The question here is which pressure gives NiSi3P4 (I-42m) a density of 3.354 g/cm³, to within 0.008 g/cm³. Calculations with MACE-MPA-0, run in MACE, are used to answer it. Within this protocol, a run can be made at each of 0, 2, 4 and 6 GPa, and at no setting outside this list.

The first run, at 0 GPa, gives 3.192 g/cm³. Because pressure raises the density, a result that is too low tells us which side to search next. The protocol takes 2 GPa and obtains 3.252 g/cm³. From the last two results a linear estimate of 5.4 GPa follows. The nearest available setting to this is 6 GPa, which gives 3.355 g/cm³. With this the target of 3.354 g/cm³ is met within the tolerance, and the search is complete.